Crystals of space group Cmmm: selection by volume per atom

A search was made among 13 crystals of space group Cmmm for a volume per atom of 18.554 Å³, within 0.300 Å³, with each candidate calculated in turn using AM05 in VASP 6.6.1. For all candidates, the mean atomic mass was available beforehand. The values are listed below.

| candidate | mean atomic mass (u) |
|---|---|
| HfTi4Ta2VSi8 | 63 |
| TaMo3 | 117 |
| Hf3TiSi4 | 87 |
| HfSiO4 | 45 |
| NbCo2Mo | 77 |
| Li7Pb2 | 51 |
| Hf3TiC4 | 79 |
| Hf3TiGe4 | 109 |
| TiCo2Mo | 65 |
| Hf3TiB4 | 78 |
| Ti4CN3 | 31 |
| TiAl2 | 34 |
| Sn4TeSeS2 | 93 |

In earlier results for crystals of space group Cmmm, crystals whose mean atomic mass was higher mostly also had a larger volume per atom. Candidates were chosen with this in mind.

The search began with Hf3TiC4, which gave a volume per atom of 11.628 Å³. As the value fell short of the target, the next candidate was Hf3TiGe4, whose mean atomic mass was higher at 109 u. The result was 18.727 Å³. This crystal satisfied the requirement of 18.554 Å³, and the search closed after two runs.